Using PBE in VASP, the defect formation energy is calculated for one candidate after another, in order to find which of 10 point defects in crystals that contain barium reaches 1.219 eV within 0.200 eV.

The maximum shift of a host atom of each candidate is known from earlier calculations and is listed below.

| candidate | crystal structure | defect | max. shift of a host atom (Å) |
|---|---|---|---|
| BaCaNb2O6 | Amm2 | O vacancy (6-fold site), cell of 29 atoms | 0.1 |
| BaHfFe2Si2 | P4mm | Hf vacancy, cell of 23 atoms | 0.1 |
| Ba2AlSb | Amm2 | Ba vacancy (next to 4 Al, 8 Ba and 3 Sb), cell of 31 atoms | 0.2 |
| BaCd2SeC | P3m1 | O interstitial, −1% biaxial strain in the (0001) plane, cell of 31 atoms | 0.6 |
| Ba2HfTiO6 | Amm2 | O interstitial, cell of 31 atoms | 0.8 |
| BaPt2S3 | P4_12_12 | Pt vacancy, cell of 23 atoms | 0.4 |
| Ba2ZrHfO6 | P4/mmm | Ba vacancy, cell of 29 atoms | 0.1 |
| BaAl4PbTe8 | P422 | Te vacancy, cell of 27 atoms | 0.4 |
| Ba2TiPbO6 | Fm-3m | Pb-on-Ba antisite, cell of 30 atoms | 0.2 |
| Ba6NaSc | P-6m2 | Sc-on-Ba antisite (site 2 of 2), cell of 24 atoms | 0.3 |

Among point defects in crystals that contain barium, the defect formation energy has in earlier results mostly fallen as the maximum shift of a host atom rises, and the search is guided accordingly.

The first candidate is the Ba vacancy in Ba2ZrHfO6, whose defect formation energy comes out as 8.145 eV. Since the value is too high, a candidate with a larger maximum shift of a host atom is chosen, namely the O interstitial in BaCd2SeC (0.6 Å). The calculation gives -2.814 eV. The value is too low. Taking the Sc-on-Ba antisite in Ba6NaSc next, whose maximum shift of a host atom is 0.3 Å and thus smaller, gives 1.070 eV. The search is thus complete: this crystal meets the requirement within the tolerance.